At which thickness of a film with (010) faces does the minimum direct gap of NbVO5 (Cm) come to 1.99 eV, within 0.02 eV? Calculations with LDA in VASP answer the question. The crystal structures come from an earlier relaxation with PBE. For this question, the data set offers runs at 3.7, 5.6, 7.5 and 9.3 Å and nowhere else.

Starting at 9.3 Å, the calculation gives 1.75 eV. A value that is too low at the outermost setting leaves only one direction open. The search therefore tries 5.6 Å next and obtains 2.07 eV. The target lies between the results at 5.6 Å and 9.3 Å, so the next run goes to 7.5 Å, between them. It gives 2.00 eV. This meets the target. The answer is 7.5 Å, which gives 2.00 eV.